**Selecting a candidate by mean nearest-neighbour distance from crystals that contain strontium**

Target: a mean nearest-neighbour distance of 3.168 Å, within 0.040 Å, among 12 crystals that contain strontium. Each candidate is calculated in turn with PBE+D3 in CP2K 2026.2. For guidance, the table gives the already known mean atomic mass of every candidate.

```
candidate    structure  mean atomic mass (u)
Sr4P2O          I4/mmm                  61.2
SrLiAlIn2P4      P-42m                  52.8
SrSbP           P4/nmm                  80.1
SrCuPbO3          Imm2                  67.7
Sr2HgBi2          Ibam                 158.8
SrBiSbO6          P312                  57.2
SrCdI2F2          R-3m                  82.0
SrPbPI            Pmm2                 113.2
SrCd         CsCl type                 100.0
SrCd2S3           Cmmm                  68.1
SrLiAl3P4        P-43m                  33.3
BaSrHgBi2         Ima2                 168.7
```

For crystals that contain strontium, earlier results link a higher mean atomic mass to a larger mean nearest-neighbour distance in most cases. The choice of candidates follows that trend.

SrBiSbO6 was calculated first and gives 2.126 Å. That is too low, so a crystal with a higher mean atomic mass is next: Sr2HgBi2, with a mean atomic mass of 158.8 u. It gives 3.164 Å. The crystal meets the requirement, so no further candidates are checked. Total: two runs.